The thickness of a film with (110) faces required for a chosen density of states near the Fermi level in LiMgSn (half-Heusler)

The problem is to find the thickness of a film with (110) faces at which the density of states near the Fermi level of LiMgSn (half-Heusler) reaches 0.812 states/eV per atom, within 0.020 states/eV per atom. Calculations with PBEsol in GPAW are used to answer it. Runs may be carried out at 4.5, 6.7, 9 and 11.2 Å, and at no other settings.

At 11.2 Å, the initial run gives 0.421 states/eV per atom. The first run was placed at one end of the range of settings, and its result came out too low. Only settings on one side are left to try, so the search moves to 6.7 Å, which gives 0.644 states/eV per atom. The change was in the right sense but too small. The next run is therefore made further on, at 4.5 Å, and gives 0.804 states/eV per atom. This meets the target: at 4.5 Å the value is 0.804 states/eV per atom, which agrees with 0.812 states/eV per atom within the tolerance. In all, three runs were needed.